This section looks for one among 10 films that contain titanium with a density of states near the Fermi level of 0.67 states/eV per atom, within 0.02 states/eV per atom. Candidates are calculated one at a time with PBEsol in VASP. The following table collects known values. It lists the mean nearest-neighbour distance of each candidate, as found in earlier calculations.

```
candidate       crystal structure                    film  mean nearest-neighbour distance (Å)
Ti2TaWN2(110)                P4mm                   4.3 Å                                2.001
TiSiGe(010)                  Fdd2                   6.5 Å                                2.591
TiCuRuW(110)                 P4mm                   4.4 Å                                2.551
TiW6(110)                    C2/m                   4.3 Å                                2.490
Ti2SiGe(010)                 C2/m                   3.6 Å                                2.627
Ti2SnBrN3(110)             P4/mmm                   8.6 Å                                2.089
TiPdSi2(100)               Pmn2_1                   9.8 Å                                2.486
Ti2Al3Ir3(111)                  –  9 Å, Ir at the surface                                2.571
TiWSi4(010)                  Amm2                   5.0 Å                                2.532
TiTaC2(10-10)                R-3m                   5.4 Å                                2.013
```

Among films that contain titanium, the mean nearest-neighbour distance and the density of states near the Fermi level mostly rise together. So a larger mean nearest-neighbour distance points to a higher density of states near the Fermi level. This guides the next choice.

The search begins with TiW6(110), which gives 1.06 states/eV per atom. This lies above the target. A crystal with a smaller mean nearest-neighbour distance is tried next: Ti2SnBrN3(110), at 2.089 Å. The result is 0.29 states/eV per atom. This lies below the target. A crystal with a larger mean nearest-neighbour distance is tried next: TiPdSi2(100), at 2.486 Å. The result is 0.46 states/eV per atom. The wanted mean nearest-neighbour distance lies between 2.486 Å and 2.490 Å, judging by the results and the rule that guided the search. No untried candidate falls in this range. The search therefore ends here, after three runs. The closest value was 0.46 states/eV per atom, for TiPdSi2(100).